### Strain along [001] under uniaxial stress required for a target volume per atom in In2AsP (P-4m2)

Calculations with GFN1-xTB, carried out in tblite 0.8.0, were used to determine the strain along [001] under uniaxial stress at which the volume per atom of In2AsP (P-4m2) equals 27.29 Å³ within 0.01 Å³. Calculations are available only at the following settings: 0, +0.75, +1.5 and +2.25 %.

The first run, at +1.5 %, gives 27.33 Å³.

As stretching a crystal usually gives it more volume, and the value obtained so far was too high, the search continued with +0.75 %. The result was 27.29 Å³. The search therefore ends, having required two runs in total.